# Search among crystals of three elements for a target minimum direct gap

Which of 13 crystals of three elements has a minimum direct gap of 5.8 eV, within 0.2 eV? To answer this, we calculated the minimum direct gap of the candidates one at a time, with HSE06 in VASP 6.6.1. The structures used here were relaxed beforehand with r2SCAN. The table below gives the mean atomic mass of each candidate, which was known before the search began.

```
candidate        mean atomic mass (u)
Hf3TiO8 (P-43m)                 59.28
LaLuO3 (P3m1)                   72.38
ZrHfO4 (P2_1)                   55.62
Mg3Hg2O5 (R-3m)                 55.41
ScInO3 (P3m1)                   41.55
CuPN2 (I-42d)                   30.63
Sc3GaO6 (R3)                    30.06
Ga2In5Sb7 (R3m)                111.85
ZrSiO4 (P-6m2)                  30.55
In5As4P (I-4m2)                 90.48
ScIn2N3 (Immm)                  52.77
SrSnO3 (P6_3mc)                 50.87
SiGe3O8 (C2)                    31.16
```

Within crystals of three elements, earlier results show the mean atomic mass and the minimum direct gap moving in opposite directions for the most part, with a higher mean atomic mass mostly meaning a smaller minimum direct gap, and this informed the order of the search.

1. The search opened with ScInO3, which gave 3.6 eV.
2. That was lower than wanted, so the search continued with Sc3GaO6, which has a lower mean atomic mass at 30.06 u. Its result was 6.3 eV.
3. From a linear estimate based on the last two results we expected the target near a mean atomic mass of 32.19 u, so we took SiGe3O8, the closest remaining candidate at 31.16 u, and obtained 5.8 eV.

This is the crystal that was sought, so the search ended here after three runs.